The bulk modulus of crystals of four elements and the choice of a crystal

Which of 11 crystals of four elements reaches a bulk modulus of 29.7 GPa, within 4.0 GPa, is settled by calculation. With SevenNet-l3i5+D3(BJ) in SevenNet, the candidates are treated one at a time. The following table gives, for each candidate, the mean nearest-neighbour distance obtained in earlier calculations.

```
candidate,structure,mean nearest-neighbour distance (Å)
LiPbBO4,I-4,1.6369
Be2InN2Cl,P-6m2,1.9467
Ga5SbAs2P2,Imm2,2.4278
Zn4Cd3Se3S4,R3m,2.4152
Sc2GaInN4,P-42m,2.0367
InBPN,R3m,1.8071
Ga4SbAs2P,Amm2,2.4252
Cs2ZnCdO3,Pc,2.2887
Cd3Hg4Se3S4,R3m,2.5816
RbHf2AlS6,P4/mmm,2.5000
Mg3Bi2S2Cl8,C2/m,2.6018
```

Earlier results for crystals of four elements show that those with a larger mean nearest-neighbour distance mostly have a lower bulk modulus. This guides the choice of the next candidate.

First we calculate Cd3Hg4Se3S4, which gives 53.1 GPa. To bring the value down, we move to a larger mean nearest-neighbour distance and take Mg3Bi2S2Cl8, at 2.6018 Å. The calculation gives 30.9 GPa. Since the result is within the tolerance, the search has found its crystal.